**The mean nearest-neighbour distance across crystals that contain silicon: finding a match**

We search 15 crystals that contain silicon for a mean nearest-neighbour distance of 2.274 Å, allowing a deviation of 0.030 Å. The calculations, one candidate at a time, use r2SCAN+SOC in the unnamed plane-wave code. The mean atomic mass of every candidate is known in advance and is given in the following table.

| candidate | structure | mean atomic mass (u) |
|---|---|---|
| TaSiP | P4/nmm | 80.0 |
| CdAg2SiTe4 | I-42m | 108.3 |
| Ca6SiBiN2 | Fm-3m | 50.6 |
| Pd4SiGe3 | P2_1/m | 84.0 |
| V3MoSi2 | Fmm2 | 50.8 |
| SiGeSnN4 | Pm | 39.4 |
| ZnCu2SiSe2S2 | C2 | 55.3 |
| TiSi2 | Cmcm | 34.7 |
| MoSi2C3 | P3m1 | 31.4 |
| BaSi2 | P6/mmm | 64.5 |
| Ti3SiC4 | P-43m | 27.5 |
| WMoSi2Ge2 | Amm2 | 80.2 |
| Li2ZnSiSe2S2 | C2 | 41.2 |
| W4SiGe7 | Imm2 | 106.0 |
| CrWSi2Ge2 | Amm2 | 72.9 |

Earlier results for crystals that contain silicon show that those with a higher mean atomic mass mostly have a larger mean nearest-neighbour distance, and we use this to guide the choice of candidates.

As a first candidate we take Ti3SiC4, which gives 1.964 Å. The result lies below the target. Following the rule of thumb, we pick a crystal whose mean atomic mass is higher, namely ZnCu2SiSe2S2 (55.3 u), and obtain 2.248 Å. This is the crystal we wanted, found after two runs.